A crystal with the target Young's modulus among crystals of space group Pm-3m that contain nitrogen

This section describes how I searched 11 crystals of space group Pm-3m that contain nitrogen for a Young's modulus of 122.44 GPa (within 20.00 GPa), computing the Young's modulus for each candidate in turn with PBEsol in Quantum ESPRESSO.

Earlier calculations provide the formation energy for each candidate, as listed in the following table.

| candidate | formation energy (eV/atom) |
|---|---|
| La3AlN | -0.808 |
| Mg3GaN | -0.425 |
| Mg4N | -0.233 |
| MgHf3N4 | -1.835 |
| Ti3NbN4 | -1.768 |
| YTi3N4 | -1.708 |
| Zr3TiN4 | -1.916 |
| Hf4CN3 | -1.757 |
| HfTi3CN3 | -1.716 |
| Zr4PN3 | -1.515 |
| La3ScN | -0.538 |

For crystals of space group Pm-3m that contain nitrogen, earlier calculations show that the Young's modulus mostly falls as the formation energy rises: a higher formation energy usually comes with a lower Young's modulus. This guided my choice.

The first candidate is HfTi3CN3, whose Young's modulus comes out as 497.22 GPa.

The value is above the target. Moving to a higher formation energy, I calculated Mg4N, whose formation energy is -0.233 eV/atom, and found 101.05 GPa.

The last two results, joined by a straight line, point to a formation energy of about -0.313 eV/atom. Among those left, Mg3GaN is closest, at -0.425 eV/atom. It yields 132.70 GPa.

This crystal is therefore the one I was looking for.